The strain along [001] under uniaxial stress at which the uniaxial stress of Ta2As3P (Cm) reaches 2.5 GPa, within 0.5 GPa, was sought by calculations at the PBEsol level with the unnamed code. No runs can be carried out except at -2, -1, +1 and +2 %.

The starting point was −2 %, for which −5.4 GPa was found. A value that is too low has been obtained up to this point. Since more stretching needs more tensile stress, the setting −1 % is selected next, and the result is −2.7 GPa. The last two results, joined by a straight line, place the target at about +0.9 %. At +1 %, the nearest setting available, 2.5 GPa was obtained. This lies within the tolerance, and the search is ended.